For NbW3Te4S4 (Pm), which biaxial strain in the (010) plane brings the density to 8.078 g/cm³, within 0.030 g/cm³? Each trial is a PBE+D3(BJ) calculation in the unnamed plane-wave code. The available settings are -2.4, -1.2, 0, +1.2 and +2.4 %. There are no runs at any other setting.

At 0 %, the result is 8.210 g/cm³. We know that stretching a crystal usually lowers its density. With the current value too high, that points to +2.4 %, and the run there gives 7.935 g/cm³. On a straight line through the last two results, the target sits at about +1.2 %. At +1.2 %, the nearest setting, we get 8.081 g/cm³. That is close enough to 8.078 g/cm³, within the tolerance, so the search ends after three runs.